This search covered 9 crystals that contain sulfur and sought a band gap of 1.194 eV, within 0.010 eV. Each candidate was calculated individually with OFR2 using VASP. The geometries were taken from an earlier relaxation with HSE06+D3.

The following table contains the mean atomic mass of all candidates, which was known in advance.

| candidate | structure | mean atomic mass (u) |
|---|---|---|
| BiSbS4 | Cm | 76 |
| In4Sb4SeS3 | Cm | 93 |
| InSbS | Pm | 90 |
| H4CSN2 | Pnma | 10 |
| SbS2 | C2/m | 62 |
| In4Sb4Se3S | Cm | 101 |
| BiS2 | C2/m | 91 |
| In2Sb2SeS | Pm | 97 |
| InS | R-3m | 73 |

Candidates were chosen according to earlier findings for crystals that contain sulfur, in which a higher mean atomic mass mostly accompanied a smaller band gap.

The calculation for In4Sb4Se3S, the first candidate, yielded 0.954 eV.

Since the value fell short of the target, the next candidate was chosen with a lower mean atomic mass. The calculation for BiS2 (91 u) yielded 1.188 eV.

This crystal was therefore identified as the one sought, and the search ended after two runs.